Calculations with LDA in SIESTA were used to find the pressure at which Sr2ZrTiO6 (P4/mmm) has a lattice parameter a of 5.57 Å, within 0.01 Å. No setting other than 0, 5, 10 and 15 GPa is accessible to the calculations.

A first calculation at 0 GPa yielded 5.62 Å.

So far the result is too high. It is known that pressure usually shortens the lattice parameters. The search therefore moves to 5 GPa. There the value is 5.57 Å. This meets the tolerance. In total, the search required two runs.